Here the search runs over 11 crystals of three elements, seeking a minimum direct gap of 0.412 eV within 0.090 eV. We compute one candidate at a time, with PBEsol in Quantum ESPRESSO. Before these calculations, the structures were relaxed using LDA, which is not the method used for the values here.

The mean atomic mass is already known for every candidate and is listed below.

```
candidate         structure  mean atomic mass (u)
AlIn2Sb3               P3m1                 103.7
Mg3ZnS4                P3m1                  33.3
Al5InSb6               P31m                  81.7
BaTiO3     cubic perovskite                  46.6
Hf3SnO8                P3m1                  65.2
MgGeN2               Pna2_1                  31.2
Al3AsP2                Imm2                  36.3
Mg2CdO3               P-3m1                  34.8
Mg3ZnSe4               P3m1                  56.8
K5TeCl3               P-62m                  47.7
Mg3ZnO4                P3m1                  25.3
```

In earlier results for crystals of three elements, candidates with a higher mean atomic mass have mostly had a smaller minimum direct gap, which points the search in a useful direction. For the first candidate, Al3AsP2, the calculation gives 1.429 eV. That is too high, so next we take a crystal with a higher mean atomic mass: Mg3ZnSe4, whose mean atomic mass is 56.8 u. It gives 1.955 eV. The result for Mg3ZnSe4 moved away from the target, against the rule of thumb, so the mean atomic mass is evidently not all that counts. We continue the search. To bring the value down, we pick AlIn2Sb3, whose mean atomic mass of 103.7 u is higher. This yields 0.363 eV. This is the crystal we were looking for, and the search ends here.